### Pressure required for a target density in AlCr2C (P6_3/mmc)

Calculations with PBEsol, carried out in the unnamed plane-wave code, were used to determine the pressure at which the density of AlCr2C (P6_3/mmc) equals 5.63 g/cm³ within 0.02 g/cm³. Calculations are available only at the following settings: -2, -1, 0, 0.3, 0.7, 1.5, 3, 5, 7.5 and 10 GPa.

The run at -2 GPa, the first of the series, gives 5.45 g/cm³. As pressure raises the density, and the value obtained so far was too low, the search continued with 0.3 GPa. The result was 5.51 g/cm³. A straight line through the last two runs reaches the target at about 4.90 GPa. The nearest available setting is 5 GPa, which gives 5.63 g/cm³. This value lies within the tolerance of the target, and the search stops after three runs.